**Searching among aluminium-doped crystals that contain oxygen for a crystal with a prescribed substitution energy**

The aim of this numerical experiment is to find, among 8 aluminium-doped crystals that contain oxygen, one whose substitution energy is -2.529 eV within 0.200 eV. The substitution energy is calculated with PET-OMAD-S in UPET, one candidate at a time. For each candidate, the change in volume per atom is already known from previous calculations, as the table shows.

```json
[
  {"candidate": "Mg4SiSnO8", "crystal structure": "F-43m", "defect": "Al-doped, cell of 28 atoms", "change in volume (%)": 0.1},
  {"candidate": "Mg2Zn5O7", "crystal structure": "R3m", "defect": "Al-doped, cell of 42 atoms", "change in volume (%)": -0.2},
  {"candidate": "Zn3CdO4", "crystal structure": "R3m", "defect": "Al-doped, cell of 32 atoms", "change in volume (%)": -0.5},
  {"candidate": "Mg3Zn5O8", "crystal structure": "P3m1", "defect": "Al-doped, cell of 48 atoms", "change in volume (%)": -0.2},
  {"candidate": "PbO2", "crystal structure": "Pnma", "defect": "Al-doped, cell of 24 atoms", "change in volume (%)": -2.8},
  {"candidate": "In2CdO4", "crystal structure": "spinel", "defect": "Al-doped, cell of 28 atoms", "change in volume (%)": -3.3},
  {"candidate": "HfSiSn2O8", "crystal structure": "Cmm2", "defect": "Al-doped, cell of 48 atoms", "change in volume (%)": -1.5},
  {"candidate": "SiGeO4", "crystal structure": "Cmmm", "defect": "Al-doped, cell of 24 atoms", "change in volume (%)": 2.0}
]
```

Since earlier results for aluminium-doped crystals that contain oxygen show a higher substitution energy mostly accompanying a larger change in volume per atom, this relation serves as a guide in the search. As the first candidate we take Al-doped Mg3Zn5O8. Its substitution energy comes out at -0.297 eV. This is too high, so the next candidate should have a smaller change in volume per atom. We choose Al-doped PbO2, whose change in volume per atom is -2.8 %, and obtain -3.080 eV. This is too low, so the next candidate should have a larger change in volume per atom. We choose Al-doped HfSiSn2O8, whose change in volume per atom is -1.5 %, and obtain -2.058 eV. With the target set at -2.529 eV, the computed values and the rule behind the search indicate that the crystal sought should have a change in volume per atom somewhere between -2.8 % and -1.5 %. None of the untried candidates lies in that range, so the search ends after three runs. The result that came nearest was -2.058 eV, obtained for Al-doped HfSiSn2O8.